# CdHgTeS (P2): reaching a target effective hole mass by varying the biaxial strain in the (100) plane

Search for CdHgTeS (P2): at what biaxial strain in the (100) plane is the effective hole mass equal to 0.56 mₑ, within 0.01 mₑ? Each run is a PBE calculation in VASP 6.6.1. Runs are available only at -1.5, 0, +1.5 and +3 %.

The search starts at 0 %. The result is 0.54 mₑ. That is too low. One run does not show which way to go. A second run is made at +3 %. It gives 0.82 mₑ.

The results at 0 % and +3 % bracket the target. The next run is at +1.5 %, which lies between. Result: 0.56 mₑ. This meets the target of 0.56 mₑ. No further runs.